# Search over the pressure for a target density of TaN (WC type)

This search looked for the pressure that gave TaN (WC type) a density of 15.351 g/cm³, within 0.020 g/cm³. The density was calculated with PBEsol, using the unnamed plane-wave code. For this question, the available settings were 0, 3, 6 and 12 GPa, and each run used one of these values.

A first run was made at 0 GPa. It gave 15.230 g/cm³.

At this point the value was too low. From physics, pressure raises the density. Following this, 6 GPa was run next and gave 15.476 g/cm³.

A straight line through the last two runs reached the target at about 3.0 GPa. The nearest available setting was 3 GPa, which gave 15.355 g/cm³.

This met the target of 15.351 g/cm³ within the tolerance, so the search was complete.